Screening crystals that contain lithium by minimum direct gap

The aim is to find, among 11 crystals that contain lithium, one with a minimum direct gap of 4.632 eV to within 0.100 eV. Each candidate was calculated in turn with G0W0@PBE in VASP 6.6.1. The crystal structures had been relaxed beforehand with PBEsol.

For all candidates the mean atomic mass is already available:

| candidate | mean atomic mass (u) |
|---|---|
| LiIO3 (P6_3) | 36.37 |
| Li2Te (antifluorite) | 47.16 |
| LiRePb2O6 (Fm-3m) | 70.35 |
| Li2TaVO6 (R3) | 34.18 |
| KLiS2 (P6_3/mmc) | 27.54 |
| NaLi2H3 (P-3m1) | 6.65 |
| Li5TaO5 (C2/m) | 26.88 |
| NaLiNb2O6 (R3) | 31.17 |
| Li2TaNbO6 (R-3) | 38.37 |
| LiNbS2 (P6_3/mmc) | 40.99 |
| LiYS2 (R-3m) | 39.99 |

The choice is guided by earlier results for crystals that contain lithium: in these, a higher mean atomic mass usually comes with a smaller minimum direct gap. For LiNbS2, the first candidate, the minimum direct gap is 2.049 eV. The value is too low, so the next candidate, Li5TaO5, has a lower mean atomic mass (26.88 u). It yields 5.998 eV. The last two results, taken on a straight line, point to a mean atomic mass near 31.76 u. Next is NaLiNb2O6, closest at 31.17 u. It gives 4.650 eV. That identifies the crystal sought, and no further candidates are needed.